### Crystals of space group Pmm2 screened for formation energy

Goal: find, among 10 crystals of space group Pmm2, a crystal whose formation energy is within 0.0800 eV/atom of −0.3964 eV/atom. The formation energy of each candidate is calculated separately with r2SCAN in the unnamed plane-wave code.

The following table gives the known mean atomic mass of every candidate.

```
candidate	mean atomic mass (u)
Zn3Ag3Ge2	83.1
BaSrZr2O6	50.3
Zn3Ag3Sn2	94.6
Ga2In2AsP3	67.1
HfTi2TaN4	63.9
W2SiC	101.9
TaGeSnC	96.1
MnFe2Ni6Pd3	69.8
Ti2TaCo6Pt3	101.3
Zn3Ag3Si2	72.0
```

For crystals of space group Pmm2, earlier results indicate that the formation energy is mostly higher where the mean atomic mass is higher. The choice of candidates follows this trend.

For HfTi2TaN4, the first candidate, the formation energy comes out at −1.6719 eV/atom. That is too low, so a crystal with a higher mean atomic mass comes next: Zn3Ag3Si2, with a mean atomic mass of 72.0 u. It gives 0.2405 eV/atom. Linear estimate from the last two results: a mean atomic mass of about 69.3 u. Nearest remaining candidate: MnFe2Ni6Pd3 (69.8 u). Result: −0.1498 eV/atom. That is too high, so a crystal with a lower mean atomic mass comes next: Ga2In2AsP3, with a mean atomic mass of 67.1 u. It gives −0.4127 eV/atom. This crystal fits the requirement within the tolerance, which completes the search after four runs.